LiZnP (half-Heusler): share of P replaced by Sb required for a given Debye temperature

Calculations with PBEsol in VASP 6.6.1 were used to find at which share of P replaced by Sb the Debye temperature of LiZnP (half-Heusler) came to 318 K, within 10 K. Calculations could be carried out only at 0, 25, 50, 75 and 100 %.

Starting at 100 %, the calculation returned 285 K. The value from the first run was too low, and that run had already used a setting at the limit of the range. This left settings on one side only. The run with 50 % gave 366 K. A straight line through the last two runs reached the target at about 80 %. The nearest available setting, 75 %, gave 321 K. This met the tolerance, and the search stopped after three runs.